We sought the strain along [0001] under uniaxial stress at which the volume per atom of Cd5Te2SeS2 (R3m) reaches 28.91 Å³ to within 0.01 Å³, using PBEsol calculations in VASP. Runs are available at -2.25, -1.5, -0.75 and 0 % and at no other settings.

The first calculation, at 0 %, gave 29.07 Å³.

The next setting, -1.5 %, was selected on physical grounds: the value so far was too high, and stretching a crystal usually gives it more volume. This run gave 28.91 Å³.

The target is satisfied at -1.5 %, where the value is 28.91 Å³. This required two runs.